We looked for the thickness of a film with (10-10) faces at which the band gap of MgTe (NiAs type) comes to 1.402 eV, give or take 0.020 eV. All runs were done with PBE in the unnamed code. We only have calculations at 7.3, 11, 14.7 and 18.3 Å, so those are the settings to choose from.

At 7.3 Å, the first result is 1.535 eV. An extreme setting was tried first. The value there is too high. Only one direction is left open. Setting 14.7 Å is run next. It yields 1.267 eV.

The target lies between the results at 7.3 Å and 14.7 Å, so the next run is at 11 Å, in between. It gives 1.403 eV. This is close enough to the target of 1.402 eV, and the search ends after three runs.